Biaxial strain in the (001) plane as a handle on the maximum atomic spin moment of Mn3Sn (I4/mmm)

Here's the question: at which biaxial strain in the (001) plane does the maximum atomic spin moment of Mn3Sn (I4/mmm) reach 3.139 μB, to within 0.007 μB? We answer it with PBE calculations in SIESTA. One thing to keep in mind is that the structures were relaxed beforehand with a different method, PBEsol. Here the choice is fixed in advance: a run is possible at 0, +1.2, +2.4 and +3.6 % and at no other setting.

First we try +3.6 %, which gives 3.177 μB. Look at where we started: an end of the range, and the value was already too high. Only one direction is left, so we go to +1.2 %, which gives 3.086 μB. If the change were linear, the target would be at about +2.6 %. Nearest to that is +2.4 %, and the run there gives 3.134 μB. So we are within the tolerance of the target and can stop here.